Among 11 crystals of four elements, I am looking for one with a bulk modulus of 48.29 GPa, within 2.00 GPa. I calculate the bulk modulus one candidate at a time with LDA in SIESTA. Earlier calculations already provide the mean nearest-neighbour distance of each candidate. I list these values here.

```
candidate,structure,mean nearest-neighbour distance (Å)
PtSnSe2S2,P2/m,2.47
GaCuSeS,Cc,2.29
AlCd2AgS4,I-42m,2.35
CdHgSeS,Ima2,2.55
GaInAsN,P3m1,2.12
LiAgSnN2,P-4m2,2.16
CdAg2GeTe4,I-42m,2.68
Mg4AsBr4Cl,P-6,2.56
GaInTeSe,P-6m2,2.59
Sn4Te2SeS,Pm,2.82
In4TeSe2S,R3m,2.66
```

Earlier results for crystals of four elements show that those with a larger mean nearest-neighbour distance mostly have a lower bulk modulus, and I used this to guide my choice.

1. First I calculated GaCuSeS, and the bulk modulus is 85.31 GPa.
2. The value is above the target. I therefore chose Mg4AsBr4Cl, with its larger mean nearest-neighbour distance of 2.56 Å, and got 37.52 GPa.
3. Drawing a straight line through the two latest results suggests a mean nearest-neighbour distance of roughly 2.50 Å. The closest remaining crystal is PtSnSe2S2, at 2.47 Å, which yields 47.07 GPa.

I therefore ended the search here, since this is the crystal I set out to find.